This section identifies which of 12 cadmium-doped crystals has a change in volume per atom of 3.156 %, within 0.090 %. The change in volume per atom is calculated for one candidate at a time with PBEsol in the unnamed code.

Each candidate's distance to the site's neighbours has been determined in earlier calculations. The values are as follows.

| candidate | crystal structure | defect | mean distance to neighbours (Å) |
|---|---|---|---|
| MnCuSb | I-4m2 | Cd-doped, cell of 24 atoms | 2.602 |
| ZrO2 | P4_2/nmc | Cd-doped, cell of 48 atoms | 2.189 |
| Ga4SbAs2N | Pmm2 | Cd-doped, cell of 32 atoms | 2.395 |
| YScGaN3 | P3m1 | Cd-doped, cell of 24 atoms | 2.354 |
| InAs | rock salt | Cd-doped, cell of 32 atoms | 2.833 |
| LaCu7O12 | Im-3 | Cd-doped, cell of 40 atoms | 2.153 |
| Ti2InN | P6_3/mmc | Cd-doped, cell of 32 atoms | 3.009 |
| ZnAgPt2 | P4/mmm | Cd-doped, cell of 32 atoms | 2.785 |
| NbAl3 | I4/mmm | Cd-doped, cell of 36 atoms | 2.848 |
| ZnAlGaSe4 | I-4 | Cd-doped, cell of 35 atoms | 2.608 |
| TiZnO3 | R-3 | Cd-doped, cell of 40 atoms | 2.246 |
| Al3Ni | Cmmm | Cd-doped, cell of 32 atoms | 2.768 |

Among cadmium-doped crystals, a larger distance to the site's neighbours has in earlier results mostly gone together with a smaller change in volume per atom, and the selection follows this relation. Cd-doped Ga4SbAs2N is taken first and gives 0.891 %. As the result falls short of the target, the next candidate has a smaller distance to the site's neighbours. This is Cd-doped LaCu7O12, at 2.153 Å, which gives 3.111 %. The result matches the target of 3.156 % within the tolerance, so this is the crystal that was looked for.